# Screening crystals that contain lead for a required maximum zone-centre phonon frequency without LO shift

Among 12 crystals that contain lead, we want the one whose maximum zone-centre phonon frequency without LO shift lies within 10 cm⁻¹ of 173 cm⁻¹. We calculate the maximum zone-centre phonon frequency without LO shift for one candidate at a time with MACE-MPA-0, using MACE 0.3.16. The table below gives the known mean atomic mass of each candidate.

| candidate | mean atomic mass (u) |
|---|---|
| KBaNbPbO6 (F-43m) | 57.25 |
| ZrHfNbPb3O9 (P3m1) | 75.21 |
| CoCuRePb (F-43m) | 128.97 |
| ZnBePb2As4 (I-42m) | 98.56 |
| Li4PbN2 (I4_1/amd) | 37.57 |
| MgSn2PbO6 (P4/mmm) | 56.49 |
| HfNbPb2O6 (P4mm) | 78.18 |
| ScPb2AsO6 (Fm-3m) | 63.03 |
| ZrRuPb2O6 (R3m) | 70.27 |
| Al2SnPbO6 (R32) | 47.59 |
| NbAlPb2O6 (P4/mmm) | 63.03 |
| HfNbSnPbO6 (F-43m) | 69.33 |

For crystals that contain lead, previous results indicate that the maximum zone-centre phonon frequency without LO shift mostly falls as the mean atomic mass rises: a higher mean atomic mass tends to mean a lower maximum zone-centre phonon frequency without LO shift. The choice of candidate follows this trend. First up is ZrRuPb2O6, with a calculated maximum zone-centre phonon frequency without LO shift of 738 cm⁻¹. Since the value is too high, the next choice is CoCuRePb, whose mean atomic mass of 128.97 u is higher. It yields 175 cm⁻¹. Done after two runs: CoCuRePb comes out at 175 cm⁻¹, within tolerance.